To find the biaxial strain in the (100) plane that brings the mean nearest-neighbour distance of NbMo (Cmmm) to 2.781 Å (tolerance 0.003 Å), we ran a series of PBEsol calculations in CP2K 2026.2. Within this study, runs can be made at -1.5, 0, +1.5 and +3 % and at no other setting.

A first calculation at +3 % results in 2.798 Å. At this stage the result was too high. It is known that stretching a crystal usually moves its atoms apart, so +1.5 % was chosen next, giving 2.780 Å.

No further settings were tried, as this value falls within the tolerance. The search thus required two runs. Between the runs, interpolation places 2.781 Å at about +1.58 %.